For KNaCl2 (P4/mmm), we look for the share of Cl replaced by H giving a density of 1.477 g/cm³, accepting results within 0.030 g/cm³. The calculations use PBEsol in VASP 6.6.1. The permitted settings are fixed at 0, 25, 50, 75 and 100 %, and no other values can be requested.

Starting at 0 % gives a value of 2.059 g/cm³.
The first run used a setting at the end of the available range, and its result was too high. Only settings on one side therefore remain, and the next to try is 50 %, which gives 1.751 g/cm³.
A straight line through the last two runs reaches the target at about 94 %. The nearest available setting is 100 %, which gives 1.457 g/cm³.
That is within the tolerance of the target value, and no further runs are needed.